Among 10 films with (100) faces, I looked for one with an ionisation energy of 7.2 eV (within 0.1 eV), calculating the candidates one after another with PBEsol in VASP.

Here are the values of band gap for the candidates, all from earlier calculations:

| candidate | crystal structure | film | band gap (eV) |
|---|---|---|---|
| Cd3Hg2Te5(100) | I-4m2 | 6.9 Å | 1.04 |
| ZnCd4Se2S3(100) | Imm2 | 6.2 Å | 1.75 |
| ZnCl2(100) | Pna2_1 | 9.6 Å | 3.25 |
| AlGa4As3P2(100) | I-4m2 | 3.9 Å | 1.61 |
| Al2InSb3(100) | I-4m2 | 4.4 Å | 1.17 |
| Sr2LiReO6(100) | I4/m | 8.3 Å | 0.54 |
| Mg4ZnO5(100) | C2/m | 17.2 Å | 0.23 |
| Li2ScInO4(100) | I-4m2 | 4.2 Å | 2.47 |
| AlNO4(100) | P2_1 | 11.6 Å | 2.00 |
| Si5Ge(100) | Imm2 | 7.7 Å, H-capped | 1.08 |

The choice of candidates is guided by earlier results for films with (100) faces, in which a larger band gap has mostly gone together with a higher ionisation energy.

Starting with ZnCd4Se2S3(100), the calculation gives 5.8 eV. The value falls short, so the next choice is ZnCl2(100), whose band gap of 3.25 eV is larger. Its result is 7.1 eV. This is the crystal we were looking for, so the search stops here.